We look for a crystal among 13 crystals of space group P6/mmm that contain ruthenium whose density is 5.64 g/cm³, to within 0.40 g/cm³. Each candidate is calculated separately with PBE, using VASP 6.6.1. The table below lists the mean atomic mass of each candidate, which is already known.

\begin{tabular}{lr}
\hline
candidate & mean atomic mass (u) \\
\hline
Ru2C & 71.38 \\
AlRu3 & 82.55 \\
Ru2Si2N & 54.46 \\
Na3RuOs & 72.05 \\
SrDy3Ru & 135.24 \\
RuH2Cl & 34.63 \\
IrRu2 & 131.45 \\
Ta2Ru & 154.32 \\
Rb3Ru & 89.37 \\
Ru2Sn & 106.95 \\
RuMoB4 & 40.04 \\
RuRe4W & 171.62 \\
AlRu4 & 86.25 \\
\hline
\end{tabular}

The choice is guided by earlier results for crystals of space group P6/mmm that contain ruthenium. In those, crystals with a higher mean atomic mass mostly show a higher density. Run 1: Ru2Sn, which gives 10.74 g/cm³. The result is above the target. We therefore choose a candidate with a lower mean atomic mass, namely Ru2Si2N (54.46 u), and obtain 6.07 g/cm³. Linear estimate from the last two points: a mean atomic mass of about 49.63 u. The closest remaining candidate is RuMoB4, at 40.04 u, and it yields 7.62 g/cm³. Against expectation, the value for RuMoB4 moved away from the target. We keep in mind that the mean atomic mass is only a rough guide and carry on. Since we are above the target, we move to a lower mean atomic mass. RuH2Cl, at 34.63 u, gives 5.48 g/cm³. That meets the target of 5.64 g/cm³, so the search stops with this crystal.